At which biaxial strain in the (0001) plane does the volume per atom of GeSb2Te2Se2 (R-3m) reach 27.4 Å³, within 0.1 Å³? Calculations with PET-OMat-S in UPET 0.3.1 are used to answer this. Calculations are available at -3, -1.5, 0, +1.5 and +3 % and at no other settings.

The first run, at -3 %, gives 26.7 Å³.

The value so far is too low. Since stretching a crystal usually gives it more volume, the next setting is 0 %, which gives 27.4 Å³.

Here the result agrees with the target of 27.4 Å³ to within the tolerance, and the search closes after two runs.